### Hf3Si3N8 (R3): setting the volume per atom by biaxial strain in the (0001) plane

The question is which biaxial strain in the (0001) plane brings the volume per atom of Hf3Si3N8 (R3) to 12.09 Å³, within 0.04 Å³. Calculations with PBEsol in Quantum ESPRESSO 7.5 answer it. Runs are possible only at 0, +1.5, +3 and +4.5 %.

Run one is at 0 %. It gives 11.54 Å³. The value so far is too low. It is known that stretching a crystal usually gives it more volume. This points to +3 %. The run there gave 12.07 Å³. This is close enough to 12.09 Å³. The search is complete.